**The strain along [0001] under uniaxial stress at which MgZnO2 (P3m1) attains a given band gap**

To determine the strain along [0001] under uniaxial stress at which MgZnO2 (P3m1) attains a band gap of 1.46 eV, within 0.01 eV, a series of PBEsol calculations was carried out in VASP 6.6.1. Calculations are available only at -2, -1, 0, +1 and +2 %, so the search is confined to these settings.

Starting at 0 %, the calculation gives 1.50 eV. Since the value exceeds the target and one run gives no indication of direction, the next calculation is placed at −2 %, yielding 1.54 eV.

According to a linear estimate from the last two runs, the target lies near +2.0 %. At +2 %, the nearest setting available, the calculation yields 1.46 eV. This lies within the tolerance, and the search ended there.